Shear strain between [1-100] and [11-20] required for a chosen minimum optical phonon frequency in NbN (WC type)

Target: a minimum optical phonon frequency of 519.3 cm⁻¹ for NbN (WC type), to within 0.6 cm⁻¹, by varying the shear strain between [1-100] and [11-20]. Calculations were done with PET-OMat-S in UPET 0.3.1. Only 0, +1.2, +2.4 and +3.6 % can be used as settings for the runs.

The first run, at 0 %, gives 520.8 cm⁻¹. Starting from an extreme setting gave a value above the target. That leaves only the settings on one side, and +2.4 % comes next, at 514.1 cm⁻¹. Between 0 % and +2.4 % the target must be crossed, so +1.2 % comes next. It gives 517.9 cm⁻¹. No available setting hits 519.3 cm⁻¹ closely enough. It sits between the values for the neighbouring settings 0 % and +1.2 %, with +1.2 % the closer at 517.9 cm⁻¹. A linear estimate between the two reaches the target at about +0.6 %.